We want the maximum atomic spin moment of MnFeNi5Pd (Amm2) to be 3.41 μB, give or take 0.01 μB. The setting we change is the biaxial strain in the (001) plane. Each run is a PBE calculation in Quantum ESPRESSO. Keep the available settings in mind. They are -3, -1.5, 0, +1.5 and +3 %, and nothing in between.

We start at 0 %. The result is 3.37 μB. This is below the target. One point alone shows no direction, so we add a run at +3 %. It gives 3.41 μB. The search ends here, after two runs, since this result meets the target within the tolerance.